The task is to find which of 10 crystals that contain mercury has a Fermi velocity of 7.57 ×10⁵ m/s, within 0.08 ×10⁵ m/s. The Fermi velocity is calculated with SCAN in VASP, one candidate at a time. The structures used here are not relaxed with the present method but had been relaxed earlier with PBEsol. The mean atomic mass is already known for all candidates. It is listed in the following table.

| candidate | mean atomic mass (u) |
|---|---|
| CdHgTeSe (R3m) | 129.9 |
| MgHgTeSe (R3m) | 107.9 |
| Hg2SeS (R-3m) | 128.1 |
| HgCdTe2 (R-3m) | 142.1 |
| HgPbSeS (Pmm2) | 129.7 |
| Hg2TeS (P4/mmm) | 140.2 |
| HgPbTeSe (P4/mmm) | 153.6 |
| HgPbTe2 (R-3m) | 165.7 |
| ZnHgTeSe (R3m) | 118.1 |
| HgPbSeS (P4/mmm) | 129.7 |

For crystals that contain mercury, previous results indicate that the mean atomic mass and the Fermi velocity tend to rise together, those with a higher mean atomic mass mostly having a higher Fermi velocity. We use this to pick candidates.

The search starts with Hg2SeS. Its Fermi velocity is 5.47 ×10⁵ m/s. Since the value is too low, the next candidate is HgPbTe2, with a higher mean atomic mass of 165.7 u. Its result is 7.60 ×10⁵ m/s. Since the result is within the tolerance, the search has found its crystal.